I looked for the pressure at which the lattice parameter c of MoSnSeS3 (P3m1) comes to 11.430 Å, within 0.040 Å, using optB88-vdW in VASP. Settings other than 0, 1.5, 3 and 6 GPa cannot be run.

The first setting is 0 GPa. The result is 11.938 Å. The value so far is too high. Since pressure usually shortens the lattice parameters, the next run was 1.5 GPa, which gave 11.621 Å.

A linear estimate through the last two runs gives about 2.4 GPa. 3 GPa is the nearest setting there, with 11.414 Å. This meets the target of 11.430 Å within the tolerance, and the search stops after three runs.